Finding a set formation energy among crystals that contain rhenium

This entry searches 9 crystals that contain rhenium for one with a formation energy of −1.89 eV/atom, within 0.06 eV/atom. Candidates are calculated one by one with PBEsol in VASP.

Candidates and their known mean atomic mass:

| candidate | mean atomic mass (u) |
|---|---|
| ReWP2 (Pmm2) | 108.00 |
| MgRe4O8 (R-3m) | 69.01 |
| ReMoSbS2 (Pm) | 93.61 |
| Co2ReGe (Heusler) | 94.18 |
| CrReS6 (P4/m) | 53.82 |
| Pd5Re3 (Pmm2) | 136.34 |
| ReWO6 (P4/mbm) | 58.26 |
| ReMo2 (Fmmm) | 126.04 |
| Ga3Re (P4_2/mnm) | 98.84 |

Among crystals that contain rhenium, those with a higher mean atomic mass mostly have a higher formation energy. The search uses this. First candidate: Pd5Re3, with 0.01 eV/atom. Too high. Next is a crystal with a lower mean atomic mass, ReWO6 at 58.26 u. Result: −1.92 eV/atom. That matches −1.89 eV/atom. Search done after two runs.